Which of 13 crystals of space group Cm has a Debye temperature of 274.47 K, within 7.00 K? The Debye temperature is calculated with SevenNet-l3i5 in SevenNet 0.13.0 for one candidate at a time.

The mean atomic mass of each candidate is already known:

```
candidate       mean atomic mass (u)
In2SiGeO7                      40.21
La4B2N2O3                      59.39
Zr2HfTiN4                      58.10
ZnCd2Hg3Te3Se3                125.97
ZnSiO3                         28.29
AlGa4SbAs3P                    68.34
AlGa5P3N3                      42.55
MnFe2Ni2Pd                     65.07
Ga4In2As5P                     76.18
Al3Ga3As2P4                    46.99
Ga4In2As3P3                    68.85
Al5CuIr                        55.81
TaWMoAsP2                      99.60
```

Earlier results for crystals of space group Cm show that those with a higher mean atomic mass mostly have a lower Debye temperature. This guides the choice of candidates. The search begins with Ga4In2As3P3, which gives 305.10 K. Above target. Ga4In2As5P, whose mean atomic mass is higher at 76.18 u, gives 274.94 K. This crystal matches the target of 274.47 K. The search ends after two runs.